Finding the biaxial strain in the (001) plane that gives Ti2Pb2P3F3 (Pmmm) a wanted mean nearest-neighbour distance

The question here concerns Ti2Pb2P3F3 (Pmmm): what biaxial strain in the (001) plane brings its mean nearest-neighbour distance to 2.317 Å, give or take 0.002 Å? Calculations with PBEsol, carried out in VASP, provide the answer. In answering it, we can draw only on calculations at -4.5, -3, -1.5 and 0 %, the settings at which runs are possible.

The first run, at 0 %, gives 2.330 Å. The result up to this point is too high. It is known that stretching a crystal usually moves its atoms apart, so the setting has to be shifted accordingly, and with -3 % the calculation gives 2.305 Å.

If the last two results are joined by a straight line, the target falls at about -1.6 %. The closest setting on offer is -1.5 %, which gives 2.317 Å. This lies within the tolerance of the target, so the search ends here.